**Solving for the biaxial strain in its plane at which WMo2S6 (single layer) reaches a target band gap**

Task: find the biaxial strain in its plane that brings the band gap of WMo2S6 (single layer) to 1.313 eV. The result may deviate by 0.040 eV. We compute with PBE in GPAW. The search is limited to the settings 0, +1.2, +2.4 and +3.6 %.

First run: at 0 %, the value is 1.599 eV. An extreme setting was tried first. The value there is too high. Only one direction is left open. Setting +2.4 % is run next. It yields 1.085 eV. A straight line through the last two runs reaches the target at about +1.3 %. The nearest available setting is +1.2 %. It gives 1.337 eV. This matches the target of 1.313 eV within the tolerance. The search ends after three runs.